Screening films with (100) faces that contain germanium by work function

Which of 13 films with (100) faces that contain germanium has a work function of 3.941 eV, to within 0.060 eV? We calculate the work function one candidate at a time with PBEsol in the unnamed plane-wave code.

Here are the mean nearest-neighbour distances of the candidates, from calculations done before.

```
candidate          crystal structure                     film  mean nearest-neighbour distance (Å)
CoNiSiGe(100)                   P2_1                    9.0 Å                                 2.28
Zr2SiGe(100)                  Pmn2_1                    5.7 Å                                 2.58
CaNiGe(100)                   P4/nmm                   12.4 Å                                 2.52
MgMnGe(100)                   P4/nmm                    7.7 Å                                 2.52
Ru2SiGe(100)                    P2_1                    9.5 Å                                 2.43
BaMgCdGe2(100)                     –   9 Å, Cd at the surface                                 2.80
Zr2TaGe2(100)                 P4/mbm                   10.4 Å                                 2.66
NiPd2IrGe2(100)               P4/nmm                    5.6 Å                                 2.41
NiPtGe(100)                     Pmmn                    4.2 Å                                 2.36
VW3Si6Ge2(100)                  C2/m                    3.9 Å                                 2.47
TiVGe2(100)                     Imm2                    8.0 Å                                 2.53
Hf5Si2Ge3Te5(100)                  –  10 Å, Si at the surface                                 2.78
Sc5GeTe4(100)                   I4/m                    4.6 Å                                 2.75
```

In earlier results for films with (100) faces that contain germanium, a larger mean nearest-neighbour distance usually came with a smaller work function. The search makes use of this. The search begins with Ru2SiGe(100). Its calculated work function is 4.671 eV. Too high, so we pick a larger mean nearest-neighbour distance. For Zr2TaGe2(100), with 2.66 Å, we get 3.873 eV. A linear estimate from the last two results places the target near a mean nearest-neighbour distance of 2.64 Å. The closest remaining candidate is Zr2SiGe(100), with 2.58 Å. It gives 3.793 eV. The rule of thumb fails for Zr2SiGe(100), whose result lies further from the target. So the mean nearest-neighbour distance is only part of the story, and we go on. Since the value is too low, we move to TiVGe2(100), which has a smaller mean nearest-neighbour distance (2.53 Å). The result is 3.963 eV. This is the crystal we were after, which ends the search after four runs.